The question here is which of 9 crystals that contain beryllium reaches a band gap of 3.12 eV, give or take 0.20 eV. We calculated the band gap one candidate at a time, using HSE03 in VASP. We did not relax the structures in this step. They had already been relaxed with PBEsol. We already have the mean atomic mass for all candidates. It is given in the following table.

| candidate | mean atomic mass (u) |
|---|---|
| BeAgSb (P6_3mc) | 79.5 |
| Be2CdS3 (I-4m2) | 37.8 |
| BeO (wurtzite) | 12.5 |
| VBe2BO6 (R3) | 17.6 |
| BaBeS2 (P3m1) | 52.6 |
| KBeSb (P6_3/mmc) | 56.6 |
| BeSnS2 (P-4m2) | 48.0 |
| LiBeSb (P6_3mc) | 45.9 |
| Zn2Be2SeS3 (P3m1) | 40.5 |

To pick candidates, we used a trend from earlier results for crystals that contain beryllium. There, a higher mean atomic mass mostly comes with a smaller band gap. We started with LiBeSb, which gives 1.17 eV. That falls short of the target. Moving to a lower mean atomic mass, we tried Be2CdS3 at 37.8 u, which gives 3.60 eV. A straight line through the last two results puts the target at a mean atomic mass of about 39.4 u. Of the candidates left, Zn2Be2SeS3 comes nearest (40.5 u), and it gives 3.14 eV. That is close enough, so this is the one.